Calculations with PET-MAD-S 1.6 in UPET 0.3.1 are carried out at several values of the pressure until the density of NaBiO3 (R-3) lies within 0.030 g/cm³ of 6.666 g/cm³. Results can be obtained at 0, 1.5, 3, 4.5 and 6 GPa and at no other setting.

The initial run is made at 0 GPa and gives 6.506 g/cm³.

The search has so far produced a value that is too low. Because pressure raises the density, it proceeds to 3 GPa, where the result is 6.796 g/cm³.

A linear estimate from the last two results places the target near 1.7 GPa. The closest setting that can be used is 1.5 GPa, which yields 6.657 g/cm³.

The result meets the target within the tolerance, and the search stops here, after three runs.